### Matching a wanted entropy at 298 K within crystals of space group P3m1

This search runs through 13 crystals of space group P3m1 one by one. It stops at an entropy at 298 K of 28.7 J/(K·mol of atoms), within 1.0 J/(K·mol of atoms). All calculations use PET-OMAD-S in UPET. The table lists the mean nearest-neighbour distance for each candidate. The values come from earlier calculations.

```
candidate,mean nearest-neighbour distance (Å)
Ga2BSb3,2.452
WSi3C4,1.910
GaAlSb2,2.652
AlGa2Sb3,2.649
TaSiC2,1.952
ZnBeCdTe3,2.563
YAlN2,1.999
GaAlAs2,2.454
MgZnBeTe3,2.556
Al3Sb2P,2.512
Si3Ge,2.366
MgCd2Se3,2.603
ZnCdSe2,2.492
```

Earlier results for crystals of space group P3m1 show a trend. Those with a larger mean nearest-neighbour distance mostly have a higher entropy at 298 K. This guides the choice.

The search starts with MgZnBeTe3. The result is 36.0 J/(K·mol of atoms). The result exceeds the target. So the search moves to a smaller mean nearest-neighbour distance, picking Si3Ge (2.366 Å). The result is 23.5 J/(K·mol of atoms). The linear estimate calls for a mean nearest-neighbour distance near 2.445 Å. The closest remaining candidate is Ga2BSb3, with 2.452 Å. The result is 33.7 J/(K·mol of atoms). The target of 28.7 J/(K·mol of atoms) was not reached. The results point to a mean nearest-neighbour distance between 2.366 Å and 2.452 Å for the wanted crystal. This follows from the rule that guided the search. No untried candidate has a mean nearest-neighbour distance in that window. The best result was 33.7 J/(K·mol of atoms), for Ga2BSb3.